**Matching a wanted density within crystals that contain phosphorus**

The question here is which of 15 crystals that contain phosphorus has a density of 3.4 g/cm³, within 0.1 g/cm³. We calculate the density for one candidate at a time, using rev-vdW-DF2 in CP2K 2026.2. Below are the candidates together with their known mean atomic mass.

| candidate | structure | mean atomic mass (u) |
|---|---|---|
| SiPbP2 | R3m | 74.31 |
| K2Sn2SbP | P3m1 | 78.06 |
| BaLiP | P-6m2 | 58.41 |
| AlP | wurtzite | 28.98 |
| Ba2TlPCl2 | P-6m2 | 96.82 |
| AlIn2Bi2P | I-4m2 | 117.59 |
| TaP | I4_1md | 105.96 |
| AlPN2 | C2/m | 21.49 |
| In5As3P2 | R3m | 86.08 |
| In2PCl | P-6m2 | 74.02 |
| GaB5As3P3 | P3m1 | 36.79 |
| Al2SbP | P-4m2 | 51.67 |
| GaB3P2N2 | Cm | 24.01 |
| Li5PS4Cl2 | Amm2 | 22.07 |
| YTaP2Cl2 | P-6m2 | 67.12 |

In crystals that contain phosphorus, as earlier results show, the density is mostly higher when the mean atomic mass is higher. This served as our guide in the search. For TaP, the first candidate, the calculated density is 11.1 g/cm³. Too high, so we move to a lower mean atomic mass. The candidate AlPN2 has 21.49 u and gives 2.9 g/cm³. The next candidate is chosen with a straight line through the last two results, which meets the target at a mean atomic mass of about 26.64 u. This is closest to AlP (28.98 u), which gives 2.3 g/cm³. The result for AlP moved away from the target, against the rule of thumb, so the mean atomic mass is not all that counts. We continue the search. To bring the value up, we take Al2SbP, which has a higher mean atomic mass (51.67 u). This gives 3.4 g/cm³. This crystal therefore meets the requirement, which completes the search after four runs.